### Finding the share of Ga replaced by Al that gives GaInSeS (Pm) a chosen formation energy

We look for the share of Ga replaced by Al that gives GaInSeS (Pm) a formation energy of −0.6446 eV/atom, to within 0.0020 eV/atom. Each run is a PBE+D3(BJ) calculation in SIESTA. The choice of settings is fixed. Calculations can be done at 0, 25, 50, 75 and 100 %, and at no other values.

At 0 %, the first run gives −0.6047 eV/atom. At the end of the range, the first run gave a value that is too high. That leaves settings on one side only. Next is 50 %, which gives −0.6445 eV/atom. It meets the tolerance. In total the search took two runs.